The strain along [001] under uniaxial stress is sought at which the transverse strain of TaP (I4_1md) comes to 0.540 %, to within 0.050 %. Runs use LDA with SIESTA. The entries for this crystal cover -2, -1, +1 and +2 % and no other settings.

The first run, at +2 %, gives -0.539 %. The value so far is too low. Since a crystal that is stretched in one direction usually shrinks across it, the next run uses +1 %, which gives -0.257 %. By linear estimate from the last two runs, the target lies near -1.8 %. The run at -2 %, the closest setting available, gives 0.554 %. With this run the target of 0.540 % is reached within the tolerance, after three runs in all.

The runs described above appear in the following table in order of execution.

| strain (%) | transverse strain (%) |
|---|---|
| 2 | -0.539 |
| 1 | -0.257 |
| -2 | 0.554 |